# Screening crystals that contain boron for a target volume per atom

Which of 15 crystals that contain boron has a volume per atom of 13.22 Å³, within 0.50 Å³? The volume per atom is calculated with PET-MAD-S 1.6 in UPET for one candidate at a time.

Known mean atomic mass for all candidates:

| candidate | structure | mean atomic mass (u) |
|---|---|---|
| AlInB2Sb4 | P-4m2 | 81 |
| K2ScBO4 | F-43m | 25 |
| ScAl2BP4 | P3m1 | 29 |
| Al2GaIn2B3P8 | Pm | 40 |
| B6As2PN3 | P31m | 24 |
| B5SbP4 | Imm2 | 30 |
| Al2GaBN4 | P3m1 | 24 |
| AlGa2BAs4 | Pm | 60 |
| InB2N3 | Cmc2_1 | 30 |
| ScB12 | Fm-3m | 13 |
| ScGa2B3N6 | P3m1 | 25 |
| Al3BAs4 | Amm2 | 49 |
| Al3B3PN5 | Cm | 18 |
| Ta3Ru5B2 | P4/mbm | 107 |
| InBN2 | R3m | 38 |

For crystals that contain boron, earlier results indicate that mean atomic masses and volumes per atom mostly rise together. Candidates are chosen accordingly.

Starting with ScB12, the calculation gives 7.79 Å³. That is too low. Next comes a crystal with a higher mean atomic mass: Al2GaIn2B3P8, at 40 u. It gives 17.96 Å³. Above target. Al3B3PN5, whose mean atomic mass is lower at 18 u, gives 10.50 Å³. The value is too low. B5SbP4, with a higher mean atomic mass of 30 u, comes next and gives 12.76 Å³. This crystal is the one sought. Search complete.